A target effective electron mass among crystals that contain gallium

Which of 16 crystals that contain gallium has an effective electron mass of 0.19 mₑ, within 0.02 mₑ? The effective electron mass is calculated with vdW-DF-C09 in SIESTA, one candidate at a time.

Each candidate's minimum direct gap is known from earlier calculations and appears in the following table.

```
candidate                  minimum direct gap (eV)
Ga2Cu2SeS3 (C2)                               0.75
GaN (wurtzite)                                1.79
ScGaO3 (R3c)                                  3.72
Ga6SbAsP4 (C222)                              0.71
Sc2GaInO6 (P-3m1)                             2.00
LuGaO3 (cubic perovskite)                     3.74
NaGaSe2 (R-3m)                                0.93
GaBP2 (R3m)                                   1.20
AgGaS2 (I-42d)                                1.05
GaIn4P5 (I-4)                                 0.72
GaP (wurtzite)                                1.27
Al2GaB3N6 (Cm)                                2.12
GaB3PN3 (Cm)                                  1.24
LaGaO3 (cubic perovskite)                     3.57
Y2GaInO6 (P-3m1)                              1.12
ScGa5N6 (Cm)                                  2.09
```

Within crystals that contain gallium, minimum direct gap and effective electron mass mostly rise together in earlier results, with a larger minimum direct gap giving a larger effective electron mass. This guides which candidate comes next.

The search starts with GaIn4P5, which gives 0.05 mₑ.

Since the value is too low, GaP follows, with its larger minimum direct gap of 1.27 eV. The result is 0.17 mₑ.

It is therefore the crystal that was sought, and no further candidates need checking.